The question is at which biaxial strain in the (001) plane the strain normal to the plane of Hf2Au (I4/mmm) equals -1.813 %, to within 0.200 %. It is answered by PBE calculations carried out in VASP. Runs are available only at the following settings: -1.5, -0.75, +0.75 and +1.5 %.

The first run is made at -0.75 % and gives 0.945 %.

As a crystal that is stretched in a plane usually gets thinner across it, a value that is too high indicates on which side to continue. The next run uses +1.5 % and yields -1.911 %.

This value lies within the tolerance around the target of -1.813 %, so the search stops here.